The question is at which biaxial strain in the (100) plane the volume per atom of Ti3NbO8 (Pmm2) reaches 18.8 Å³, within 0.1 Å³. We answer it with MACE-MPA-0 calculations in MACE. We can only run the calculation at a fixed set of settings, namely 0, +1.5, +3 and +4.5 %.

Our first setting is 0 %, and it gives 18.1 Å³.

The value so far is too low. We know that stretching a crystal usually gives it more volume, so the next setting should lie on the side that corrects this. That points to +1.5 %, which gives 18.4 Å³.

A linear estimate from the last two points puts the target near +3.5 %. So we go to +3 %, the closest available setting, and get 18.8 Å³.

This is close enough to the target of 18.8 Å³, and we can stop.